# Screening crystals of four elements by volume per atom

We calculate the volume per atom of 16 crystals of four elements one by one with PBEsol in VASP until one reaches 11.6 Å³ within 0.4 Å³. We start from the known mean atomic mass of the candidates, listed below.

| candidate | structure | mean atomic mass (u) |
|---|---|---|
| LuScAl2O6 | P-6m2 | 37.0 |
| ScInCo6N2 | P4/mmm | 54.1 |
| GaInBAs3 | P3m1 | 70.0 |
| ScInCu2O4 | P2/m | 43.9 |
| Sr2ZrTiO6 | Fm-3m | 41.0 |
| TiCdH2O4 | Pm | 28.3 |
| CaLi2ZrAs4 | P4mm | 55.6 |
| Ta2CrWP4 | P3m1 | 90.2 |
| K2TaNbO6 | R3m | 44.8 |
| AlGa3Cu4O8 | C2/m | 38.6 |
| ZnCd3Sn2O8 | Pm | 54.9 |
| LiHgAs3O6 | R3 | 48.0 |
| In2AgAu4Sn | Pmm2 | 155.5 |
| ZnAlInO4 | Imma | 38.7 |
| Y4Mg2Ge3Sb | Amm2 | 74.4 |
| Sn4BS2N | P-3m1 | 70.5 |

Among crystals of four elements, a higher mean atomic mass mostly goes with a larger volume per atom, according to earlier results. The search uses this to pick the next candidate.

The search starts at ZnCd3Sn2O8, whose volume per atom is 12.3 Å³. We continue with LiHgAs3O6, whose mean atomic mass is lower at 48.0 u, because the last result is too high. This yields 18.9 Å³. The result for LiHgAs3O6 moves away from the target, against the rule of thumb, so the mean atomic mass does not decide the matter on its own. Since the result is too high, the next candidate has a lower mean atomic mass. We choose TiCdH2O4 (28.3 u) and obtain 9.4 Å³. A linear estimate from the last two results places the target near a mean atomic mass of 32.9 u. The nearest remaining candidate is LuScAl2O6 (37.0 u), which yields 11.8 Å³. The result matches the target within the tolerance, which identifies this crystal as the one sought.